Worked example: searching crystals of four elements for a target mean nearest-neighbour distance

The task: among 10 crystals of four elements, find one with a mean nearest-neighbour distance of 1.9368 Å, give or take 0.0200 Å. Each candidate is calculated separately with SevenNet-0, using SevenNet 0.13.0.

The table below gives the mean atomic mass of each candidate, which is known beforehand.

```
candidate  structure  mean atomic mass (u)
KNaNb2O6        Pmma                    34
MgCoNi2C      P4/mmm                    43
ZnGa4CdO8       C2/m                    42
MgZnGe2O6         R3                    33
Y3AlInN5        Imm2                    48
Y2HfSiO7          Cm                    45
GaInSbP           Pm                    84
ZnAl4CdO8       Amm2                    30
TaVCN           P3m1                    64
Nb3Mo2CN4       Amm2                    54
```

This trend holds for crystals of four elements in earlier results: a higher mean atomic mass mostly comes with a larger mean nearest-neighbour distance. It helps us decide which candidate to try.

1. We start with Nb3Mo2CN4, which gives 2.2255 Å.
2. Too high a result points to a lower mean atomic mass, and ZnAl4CdO8, at 30 u, is calculated next, yielding 1.9496 Å.

This crystal meets the target, and we have found it after two runs.